Among 11 crystals of space group I4/mmm, which one has a minimum direct gap of 6.261 eV, within 0.200 eV? HSE06 calculations in the unnamed code are run for one candidate at a time. Geometries were not relaxed here. They were taken from a relaxation with PBEsol.

The mean atomic mass is known for all candidates and is given here.

\begin{tabular}{lr}
\hline
candidate & mean atomic mass (u) \\
\hline
Tl2Pb3O5F2 & 95.70 \\
Ba8Bi4H2O & 130.17 \\
K2Na3Cl5 & 32.44 \\
BaO2 & 56.44 \\
Pb5Te4Se & 162.54 \\
K2Na3I5 & 78.17 \\
YSc2InN4 & 43.71 \\
YSc2N3 & 36.81 \\
NaLi4F5 & 14.57 \\
K2Na3Br5 & 54.67 \\
Ba8As4H2O & 94.42 \\
\hline
\end{tabular}

For crystals of space group I4/mmm, earlier results indicate that the minimum direct gap is mostly smaller where the mean atomic mass is higher. The search uses this to decide which candidate to try. Starting with Pb5Te4Se gives a minimum direct gap of 0.775 eV. Too low, so the search moves to a lower mean atomic mass. K2Na3I5 has 78.17 u and gives 4.681 eV. Linear estimate: a mean atomic mass of about 44.04 u. Nearest remaining candidate: YSc2InN4, with 43.71 u. Result: 1.748 eV. The rule of thumb fails for YSc2InN4. Its result lies further from the target. Other things than the mean atomic mass matter too. Search continues. Because the result is too low, we choose NaLi4F5, whose mean atomic mass of 14.57 u is lower. Its result is 10.241 eV. By a straight line through the two latest results, the target lies near a mean atomic mass of 28.23 u. K2Na3Cl5 is closest among the rest, at 32.44 u, and gives 6.314 eV. This is the crystal searched for. The search ends.